## Which of the crystals that contain boron has the bulk modulus we need

The question for this entry: which of 11 crystals that contain boron has a bulk modulus of 122 GPa, within 6 GPa? We calculate the bulk modulus with PET-OMAD-S in UPET 0.3.1, one candidate at a time.

The following table collects the formation energy of the candidates from earlier calculations.

```
candidate          formation energy (eV/atom)
MgHf2B6 (R-3m)                        -0.7280
HfNbB2 (Pmn2_1)                       -0.8277
GaCu2BTe4 (I-4)                       -0.0145
AlB2AsP2 (I-4m2)                      -0.1820
InBP2 (P-4m2)                          0.0308
In2BP3 (P3m1)                          0.1054
Al4GaIn2BN8 (Cm)                      -0.7802
BAs (zinc blende)                     -0.0228
V2W2BC3 (Cm)                          -0.0444
GaIn4BSb6 (Cm)                         0.0920
B2AsN (P-4m2)                          0.0029
```

For crystals that contain boron, earlier results show a bulk modulus that is mostly lower where the formation energy is higher. We let this guide which candidate to try.

Our first calculation is for MgHf2B6: 206 GPa. That is too high, so next we take a crystal with a higher formation energy: AlB2AsP2, whose formation energy is -0.1820 eV/atom. It gives 121 GPa. The result lies within the tolerance, so this crystal is the one we wanted.